We want the lattice parameter a of Ga2AsP (P3m1) to be 3.8824 Å, within 0.0030 Å. The question is which pressure gives this. Calculations with PBEsol in VASP answer it. A calculation is possible at 0, 1.5, 3 and 4.5 GPa, but at no other setting.

The first run is at 0 GPa. It gives 3.9086 Å. The value so far is too high. We know that pressure usually shortens the lattice parameters. So the next setting is 1.5 GPa, on the side this points to. It gives 3.8838 Å. The result lies within the tolerance. We are done after two runs.